The 10 crystals of 5 elements considered here are calculated one at a time with PBEsol in VASP 6.6.1, until one gives an effective hole mass of 1.1 mₑ within 0.1 mₑ.

The table below lists the band gap for each candidate, taken from earlier calculations.

<table>
<tr><th>candidate</th><th>band gap (eV)</th></tr>
<tr><td>Ag10P2S8ICl3 (Cm)</td><td>1.2</td></tr>
<tr><td>YSc4AlIn2N8 (Pm)</td><td>0.8</td></tr>
<tr><td>AlInGeSnO6 (R3)</td><td>1.4</td></tr>
<tr><td>Mg2ZnCdSe2S2 (C2/m)</td><td>0.5</td></tr>
<tr><td>BaSrC4S4N4 (C2)</td><td>3.7</td></tr>
<tr><td>ZrSiGeSnO8 (P-1)</td><td>2.4</td></tr>
<tr><td>Ba3TaGa3Si2O14 (P321)</td><td>3.8</td></tr>
<tr><td>Zn3CdTeSeS2 (Cm)</td><td>0.4</td></tr>
<tr><td>MgZnGa2In2O8 (Pm)</td><td>1.5</td></tr>
<tr><td>ZrHf5Ni3Pt3Ge6 (Pmm2)</td><td>0.4</td></tr>
</table>

Within crystals of 5 elements, earlier work shows that a larger effective hole mass is mostly found together with a larger band gap, and candidates are chosen accordingly.

The first candidate is Zn3CdTeSeS2, with an effective hole mass of 0.2 mₑ. The result falls short of the target. The next candidate is therefore MgZnGa2In2O8, whose band gap is larger at 1.5 eV, and it yields 1.8 mₑ. With the result above the target, Mg2ZnCdSe2S2 follows, having a band gap of 0.5 eV, which is smaller. Its result is 0.4 mₑ. The value lies below the target, so AlInGeSnO6, whose band gap of 1.4 eV is larger, is calculated next, giving 1.5 mₑ. A linear estimate from the last two results places the target near a band gap of 1.1 eV. The closest remaining candidate is Ag10P2S8ICl3, at 1.2 eV, which yields 1.1 mₑ. That result is within the tolerance, and this crystal is therefore the one sought.